The target is a maximum zone-centre phonon frequency without LO shift of 203.40 cm⁻¹, within 3.00 cm⁻¹. The candidates are 10 crystals of two elements. They are calculated one after the other with SevenNet-0 in SevenNet.

The mean atomic mass is known for every candidate. It is given below:

| candidate | structure | mean atomic mass (u) |
|---|---|---|
| TiRe7 | P2/m | 169 |
| CuMo3 | R-3m | 88 |
| Pt2Sb3 | P6_3/mmc | 151 |
| Nb2W | Fmmm | 123 |
| TaGe | zinc blende | 127 |
| Fe3Pt | Cu3Au type | 91 |
| Ni3Cu5 | P2/m | 62 |
| SiGe3 | P-4m2 | 61 |
| Pd2Si | antifluorite | 80 |
| In3Cu5 | P-6m2 | 83 |

We rely on a trend seen in crystals of two elements. There, the maximum zone-centre phonon frequency without LO shift is mostly lower when the mean atomic mass is higher. The trend applies only to crystals of two elements.

1. We start with Fe3Pt, which gives 219.74 cm⁻¹.
2. Above target. We move to a higher mean atomic mass and calculate Nb2W, at 123 u. This gives 202.86 cm⁻¹.

Its result lies within the tolerance of the target value, 203.40 cm⁻¹. This crystal is the one sought.